This section follows a search for the biaxial strain in the (001) plane that brings the minimum direct gap of Al2GaN3 (Cm) to 3.74 eV, with a tolerance of 0.03 eV, based on r2SCAN runs in the unnamed code. The calculations start from structures that had already been relaxed with PBE. Runs are available at 0, +1.2, +2.4 and +3.6 % and at no other settings, which means the setting in question can only be one of these.

The initial run is made at +1.2 % and gives 3.58 eV. Since the value is too low and one run cannot indicate the direction, a second calculation is carried out at 0 %, with a result of 3.72 eV. The result is within the tolerance of the target, which concludes the search.